The aim is to find, among 11 films with (100) faces that contain nitrogen, one with a minimum direct gap of 0.829 eV (tolerance 0.100 eV). Candidates are calculated one by one using PBEsol in VASP 6.6.1. For each candidate, the mean nearest-neighbour distance is already known from earlier calculations and is given here.

```
candidate       crystal structure    film  mean nearest-neighbour distance (Å)
In3AsPN(100)                 Imm2   4.0 Å                               2.3050
CaGaN(100)                 P4/nmm   3.5 Å                               1.9472
AlB2N3(100)                 I-4m2   5.4 Å                               1.5023
MgSiN2(100)                Pna2_1  10.6 Å                               1.7816
NaLiAsPN4(100)                I-4  12.4 Å                               1.7942
GaAlN2(100)                Pmn2_1   9.4 Å                               1.8606
CsCSN(100)                   Pnma   4.0 Å                               1.7574
Ga3As2N(100)                 Imm2   5.6 Å                               2.0952
Y2Sc3N5(100)                 C2/m  14.2 Å                               2.1849
Sc3Al2N5(100)                C2/m  13.3 Å                               2.0082
GaInN2(100)                Pmn2_1   5.0 Å                               1.9368
```

For films with (100) faces that contain nitrogen, earlier results link a larger mean nearest-neighbour distance to a smaller minimum direct gap in most cases, so candidates were chosen with this in mind. Starting with GaAlN2(100), the calculated minimum direct gap is 2.424 eV. The value is above the target, so Ga3As2N(100) is chosen for its larger mean nearest-neighbour distance of 2.0952 Å. Its result is 0.890 eV. The search ends with this crystal, whose result is within the tolerance.